Screening crystals that contain vanadium for a chosen net spin moment per atom

Which of 8 crystals that contain vanadium has a net spin moment per atom of 0.12 μB, within 0.01 μB? The net spin moment per atom is computed one candidate at a time with WC in Quantum ESPRESSO 7.5. The structures were relaxed with PBE beforehand. Previous calculations provide the density of states near the Fermi level for each candidate, listed below.

```
candidate,DOS within 0.2 eV of the Fermi level (states/eV per atom)
TaVSe4 (Cmmm),0.71
Li2VTe2 (P-4m2),0.52
V6CoCu (P-6m2),1.53
VAlBi (P3_112),0.64
VWN2 (P4/mmm),0.72
VO2 (P4_2/mnm),0.52
VO2 (rutile),0.51
TaV2MoO6 (R3),0.42
```

Earlier results for crystals that contain vanadium show that a higher density of states near the Fermi level mostly goes with a smaller net spin moment per atom, which guides the choice here.

1. I started with VO2 (P4_2/mnm). Its net spin moment per atom comes out as 0.33 μB.
2. Too high. A higher density of states near the Fermi level should help, so VWN2 (0.72 states/eV per atom) comes next and yields 0.23 μB.
3. Since the value is too high, the next candidate is V6CoCu, whose density of states near the Fermi level is higher (1.53 states/eV per atom). Result: 0.12 μB.

This crystal fits, so the search stops.